# Going through crystals that contain germanium to match a minimum direct gap

Which of 12 crystals that contain germanium has a minimum direct gap of 0.96 eV, within 0.10 eV? To find out, we run SCAN calculations in VASP 6.6.1, one candidate per run.

So we start from what earlier calculations give for the volume per atom of each candidate:

| candidate | structure | volume per atom (Å³) |
|---|---|---|
| GeSn5N8 | F-43m | 12.64 |
| GeO2 | I4_1/amd | 10.36 |
| TiNiGe | half-Heusler | 14.58 |
| Si4Ge5Sn | I-4m2 | 22.64 |
| Ge6Te5Se | Cm | 26.13 |
| Hf4NiPt3Ge4 | R3m | 18.06 |
| NbGeAsO6 | P312 | 12.24 |
| ZrGeO4 | Cmmm | 11.15 |
| TiGe | zinc blende | 24.56 |
| Si7Ge | P-4m2 | 20.26 |
| SiGeN2O | Cm | 12.88 |
| Si6GeSn5 | Cm | 27.82 |

So for crystals that contain germanium, earlier results say the volume per atom and the minimum direct gap mostly move in opposite directions. A larger volume per atom tends to mean a smaller minimum direct gap, and we pick on that basis.

Starting with GeO2, we get a minimum direct gap of 3.68 eV.

The result exceeds the target, and the search turns to a larger volume per atom. The choice is Si4Ge5Sn, at 22.64 Å³, which yields 0.42 eV.

From a straight line through the last two results, we'd want a volume per atom around 20.61 Å³. That points to Si7Ge (20.26 Å³), with a result of 0.91 eV.

That matches 0.96 eV, so the search ends here after three runs.